Runs with PET-OMAD-S in UPET are used to find the strain along [100] under uniaxial stress at which La2AuIrSi2 (Imm2) reaches a transverse strain of 1.119 %. A deviation of up to 0.100 % is accepted. Runs are possible only at -3, -1.5, +1.5 and +3 %.

At −1.5 %, the first run yields 0.523 %.

The value so far is too low. We know that a crystal that is stretched in one direction usually shrinks across it. This points to −3 % as the next setting. It gives 1.076 %.

This result meets the target. The search stops after two runs.